This brief looks among 9 films with (10-10) faces for one with a surface energy of 1.4 J/m², with a tolerance of 0.1 J/m². Runs use PBE in VASP, one candidate at a time.

The table below lists the mean nearest-neighbour distance of every candidate, taken from earlier calculations.

```
candidate        crystal structure    film  mean nearest-neighbour distance (Å)
InCd3(10-10)                  R-3m   3.9 Å                               3.0634
ZrN(10-10)               NiAs type   5.5 Å                               2.2071
Hf3CN2(10-10)                P-3m1   5.6 Å                               2.0748
CoNi2Si6(10-10)              P-3m1   6.6 Å                               2.3012
AgAu(10-10)                   R-3m   4.2 Å                               2.8476
HfSi(10-10)              NiAs type   6.5 Å                               2.6635
SiSnC2(10-10)               P6_3mc  11.6 Å                               1.9399
Ti4Al2CN(10-10)              P-3m1  10.5 Å                               2.2443
ZrHfC2(10-10)                 R-3m   3.8 Å                               2.1725
```

For films with (10-10) faces, earlier results show mean nearest-neighbour distance and surface energy mostly moving in opposite directions: a larger mean nearest-neighbour distance usually means a lower surface energy. I pick candidates accordingly.

My first run is for AgAu(10-10). The surface energy is 0.8 J/m². That is too low, so I turn to a crystal with a smaller mean nearest-neighbour distance: CoNi2Si6(10-10), at 2.3012 Å. It gives 1.6 J/m². That is too high, so I turn to a crystal with a larger mean nearest-neighbour distance: HfSi(10-10), at 2.6635 Å. It gives 1.4 J/m². This is the crystal I was looking for, so the search ends here.